Which of 8 crystals that contain nickel has a volume per atom of 12.6 Å³, within 0.1 Å³? The volume per atom is calculated for one candidate at a time with PBEsol in VASP. The mean atomic mass of every candidate is already known. The table lists it.

| candidate | structure | mean atomic mass (u) |
|---|---|---|
| Mn2NiPd3Ge3 | Amm2 | 78.4 |
| Fe3NiN | Pm-3m | 48.0 |
| Al4CoNi2Pt | P4/mmm | 59.9 |
| Mn4Ga5Ni | P4/mmm | 62.7 |
| Al2Co3Ni3 | P-6m2 | 50.9 |
| HfCoNiSi2 | Cmme | 70.5 |
| Ni3PdSiGe3 | Pm | 66.1 |
| ZrMnNi2 | Amm2 | 65.9 |

Earlier results for crystals that contain nickel show that those with a higher mean atomic mass mostly have a larger volume per atom. This trend guides the choice of the next candidate. A first calculation for Al4CoNi2Pt gives a volume per atom of 12.3 Å³. The result falls short of the target. We therefore turn to Mn4Ga5Ni, whose mean atomic mass of 62.7 u is higher. Its value is 12.6 Å³. The result falls within the tolerance around the target. This crystal is therefore the one looked for, found after two runs.